# Volume per atom of crystals that contain sulfur: search for a target value

To identify a crystal with a volume per atom of 23.5 Å³ (tolerance 0.4 Å³) among 13 crystals that contain sulfur, candidates were calculated sequentially with PET-MAD-S 1.6 in UPET.

The following table lists the candidates with their mean atomic masses, which are known beforehand.

```
candidate,structure,mean atomic mass (u)
Cd3HgSeS3,P3m1,89.1
NaIn5S8,F-43m,61.0
WS3,P4/nmm,70.0
In5Te3S2,I4/mmm,102.1
Na2LiAs3S6,P2/m,39.2
Zn4TeSe2S,Pmm2,72.4
Cd2HgSeS2,Cm,94.8
CuS,P6_3/mmc,47.8
K2LiVS4,Fddd,33.0
ZnAlInS4,R3m,47.9
InCd2SbS4Br2,Cm,74.9
CsRbSCl6,P4/nmm,51.5
CuPS,Pnma,42.2
```

For crystals that contain sulfur, earlier results indicate that a higher mean atomic mass mostly goes with a larger volume per atom. The next candidate is chosen on this basis.

CuS is calculated first and gives 16.8 Å³.

Below target. Next is Cd3HgSeS3, with a higher mean atomic mass (89.1 u). Result: 26.4 Å³.

Fitting a straight line to the last two points, the target corresponds to a mean atomic mass near 76.6 u. InCd2SbS4Br2, at 74.9 u, is the nearest candidate left and yields 27.0 Å³.

Contrary to expectation, InCd2SbS4Br2 lies further from the target. Factors other than the mean atomic mass evidently matter, and the search goes on. Since the value is above the target, NaIn5S8 is chosen next for its lower mean atomic mass of 61.0 u. It yields 23.5 Å³.

The crystal therefore matches the target, and no further candidates are needed.